The question is at which biaxial strain in its plane the work function of NiO (single layer) reaches 4.757 eV, within 0.010 eV. We answer it with PBE calculations in Quantum ESPRESSO 7.5. The runs can only be carried out at the following settings: -2, -1, 0, +1 and +2 %.

The starting point is +2 %, with a result of 4.977 eV. The first run used a setting at one end of the available range, and its result came out too high. Only settings on one side are left to try, so the next run uses 0 %. It gives 4.860 eV.

A straight line through the two latest points gives about -1.8 %. We run the nearest available setting, -2 %, and get 4.756 eV. That is close enough to the target, and no further run is needed.

Below, the runs described in this section are listed in the order in which they were done.

```
strain (%),work function (eV)
2,4.977
0,4.860
-2,4.756
```